To find the biaxial strain in the (100) plane at which Al5GaSb2As4 (P1) has an in-plane stress of -1.17 GPa (within 0.20 GPa), I ran a series of PBE calculations with VASP. Keep in mind that the available settings are limited to -2, -1, +1 and +2 %.

The search begins at +2 %, which gives 2.40 GPa. Because more stretching needs more tensile stress, a result that is too high points toward -1 %. Running that setting gives -1.28 GPa. This is close enough to the target of -1.17 GPa, and the search ends after two runs. If the value is to be -1.17 GPa exactly, interpolation between the runs gives about -0.91 %.